Which biaxial strain in the (010) plane gives Bi4PIO4 (C2/m) a minimum direct gap of 0.36 eV, to within 0.01 eV? Runs with PBEsol in GPAW settle the question. For this task, you pick your runs from -1, 0, +1 and +2 % and from nothing else.

You start at 0 % and obtain 0.22 eV.

This lies too low. To learn which way the value moves, a second run at +2 % follows, giving 0.36 eV.

That meets the target within the tolerance. The search ends here, after two runs.